The band gap of Cd3Te2Se (Imm2) is to be brought to 0.62 eV, within 0.02 eV, by choice of the pressure. Runs at several settings are calculated with PBEsol in VASP. No settings other than 0, 2, 4 and 8 GPa are accessible for the runs.

First, 0 GPa is tried. This gives 0.47 eV.
Too low a value was returned by the first run, made at an extreme setting. This left settings on a single side, of which 4 GPa was taken next. It gave 0.65 eV.
The target lies between the results at 0 GPa and 4 GPa, so 2 GPa is tried next. It gives 0.57 eV.
A setting that meets the tolerance was not found. The results at 2 GPa and 4 GPa, which are neighbours among the available settings, lie on either side of 0.62 eV, and the one at 4 GPa is closest, with 0.65 eV. By linear interpolation, 0.62 eV would be reached at about 3.2 GPa.

For reference, all runs are collected below in the order in which they were made.

```
pressure (GPa)  band gap (eV)
0                        0.47
4                        0.65
2                        0.57
```